## Finding the share of Sc replaced by Al that gives ScInN2 (R3m) a target density

At which share of Sc replaced by Al does the density of ScInN2 (R3m) reach 5.426 g/cm³, within 0.010 g/cm³? We answer this with a series of PBEsol calculations in the unnamed code. Because the runs could be performed only at 0, 33.3, 66.7 and 100 %, the search for the wanted value is restricted to these settings.

At 33.3 %, the initial run gives 5.351 g/cm³.
The value is too low. Because one run cannot indicate the direction, a second one at 100 % is needed, and it gives 5.471 g/cm³.
Following a linear estimate of about 75 % from the last two runs, we take the closest available setting, 66.7 %, which gives 5.425 g/cm³.
This lies within the tolerance, so the search ends here.